We searched for the biaxial strain in the (100) plane that brings the minimum direct gap of ZnBeTeSe (Pmm2) to 1.07 eV within 0.02 eV, using PBE+D3(BJ) in VASP. Runs are available only at 0, +1.2, +2.4 and +3.6 %.

The first run, at 0 %, gives 1.44 eV. Since the first run was already at an end of the range and came out too high, all remaining settings lie on one side. +1.2 % is next and gives 1.31 eV.

A straight line through the last two runs reaches the target near +3.4 %. The nearest available setting, +3.6 %, gives 1.07 eV. The target, 1.07 eV, is met within tolerance, and the search ends.